# Finding a crystal with a wanted band gap among films that contain gallium

Which of 12 films that contain gallium has a band gap of 2.1 eV, within 0.1 eV? We compute the band gap one candidate at a time with PBEsol in VASP. Below are the mean nearest-neighbour distances of the candidates, as found in earlier calculations.

| candidate | crystal structure | film | mean nearest-neighbour distance (Å) |
|---|---|---|---|
| AlGa4P5(100) | I-4m2 | 3.9 Å | 2.29 |
| La3Ga4Hg2(11-20) | – | 8 Å, Ga at the surface | 3.00 |
| Ga4InAs2P3(11-20) | R3m | 6.0 Å | 2.38 |
| Ga2In3As2P3(010) | Imm2 | 4.1 Å | 2.42 |
| LuGa3(111) | Cu3Au type | 7.2 Å | 2.84 |
| Al2Ga2SbAs3(11-20) | R3m | 8.2 Å | 2.47 |
| GaSiO3(10-11) | P-31m | 10.1 Å | 1.77 |
| Al2GaAsP2(11-20) | P3m1 | 7.8 Å | 2.35 |
| BaGaAg2(11-20) | R-3m | 6.9 Å | 2.84 |
| Al2Ga3AsP4(010) | Cm | 7.8 Å | 2.34 |
| Ga2In2SbAs3(11-20) | R3m | 10.6 Å | 2.53 |
| GaIn2Sb2As(010) | Imm2 | 13.3 Å | 2.62 |

Earlier results show that, for films that contain gallium, the band gap is mostly smaller when the mean nearest-neighbour distance is larger. This guides which candidate comes next. The first candidate is Al2GaAsP2(11-20), with a band gap of 1.1 eV. Since the value is too low, we pick GaSiO3(10-11) with its smaller mean nearest-neighbour distance (1.77 Å) and obtain 3.2 eV. Above the target, hence AlGa4P5(100) next, whose mean nearest-neighbour distance of 2.29 Å is larger. Result: 1.8 eV. The search ends without a match. The results so far and the search rule put the wanted mean nearest-neighbour distance between 1.77 Å and 2.29 Å, and no untried candidate falls in that range. The closest result was that of AlGa4P5(100), at 1.8 eV.